Target: a volume per atom of 25.38 Å³ for In (I4/mmm), within 0.10 Å³. Setting: pressure. Method: PBE in GPAW. Calculations are available only at 0, 1, 2, 3 and 4 GPa.

We start at 0 GPa. This gives 27.11 Å³. Because pressure lowers the volume per atom, a result that is too high points to 1 GPa. That setting gives 26.44 Å³. The last two runs suggest, by a straight line, about 2.6 GPa. The closest setting we can use is 3 GPa. It yields 25.34 Å³. It matches the target of 25.38 Å³ within the tolerance. No further runs are needed.

The table below lists all runs in the order in which they were made.

```json
[
  {"pressure (GPa)": 0, "volume per atom (Å³)": 27.11},
  {"pressure (GPa)": 1, "volume per atom (Å³)": 26.44},
  {"pressure (GPa)": 3, "volume per atom (Å³)": 25.34}
]
```